### Locating a chosen minimum direct gap among crystals of space group R3c

This section searches 9 crystals of space group R3c for a crystal with a minimum direct gap of 2.425 eV, to within 0.100 eV. Each candidate in turn is calculated in VASP with PBE. Each candidate has a formation energy known from earlier calculations. These values appear in the following table.

```json
[
  {"candidate": "CrFeO3", "formation energy (eV/atom)": -1.63},
  {"candidate": "LaGaSe3", "formation energy (eV/atom)": -1.16},
  {"candidate": "Ag3PS3", "formation energy (eV/atom)": -0.11},
  {"candidate": "CrCoO3", "formation energy (eV/atom)": -1.50},
  {"candidate": "LiNbSe3", "formation energy (eV/atom)": -0.76},
  {"candidate": "LaBiO3", "formation energy (eV/atom)": -2.32},
  {"candidate": "ScBiO3", "formation energy (eV/atom)": -2.37},
  {"candidate": "CdTiO3", "formation energy (eV/atom)": -2.23},
  {"candidate": "AlGaO3", "formation energy (eV/atom)": -2.41}
]
```

Among crystals of space group R3c, a higher formation energy has mostly gone together with a smaller minimum direct gap in earlier results, and the search makes use of this.

The search starts with CrFeO3. Its minimum direct gap is 0.583 eV. Below the target as it is, this result calls for a crystal with a lower formation energy. The choice falls on ScBiO3, with -2.37 eV/atom, which gives 3.222 eV. The linear estimate from the last two results is a formation energy of about -2.15 eV/atom. Closest to this among those left is CdTiO3 at -2.23 eV/atom, giving 2.482 eV. Since this falls within the tolerance, the search is complete and this crystal is the answer.